Using PBEsol in VASP 6.6.1, we vary the biaxial strain in the (0001) plane for Al2SbAs (P3m1) until its volume per atom comes to 26.0 Å³, within 0.1 Å³. We can run the calculations at -3, -2, -1 and 0 %, and at no other settings.

We start at -2 % and obtain 25.2 Å³.

The value so far is too low. Since stretching a crystal usually gives it more volume, the next run uses -1 %, which gives 25.6 Å³.

From the last two runs, a linear estimate places the target at about 0.0 %. At 0 %, the nearest available setting, we obtain 26.0 Å³.

This is within the tolerance, so the search ends here.